This section determines the share of O replaced by S required for SnPbO2 (single layer) to reach a band gap of 1.92 eV within 0.06 eV. All runs were performed in GPAW at the PBE level. Calculations are available only at 0, 25, 75 and 100 %.

The first setting tested was 0 %, giving 2.43 eV. A value that was too high was obtained with the first run, which used an extreme setting. Settings on one side only are left to be tried. 75 % was run next and yielded 1.76 eV. Since the target is bracketed by the runs at 0 % and 75 %, the next run was placed at 25 %, giving 1.92 eV. With this result inside the tolerance, the search was concluded after three runs.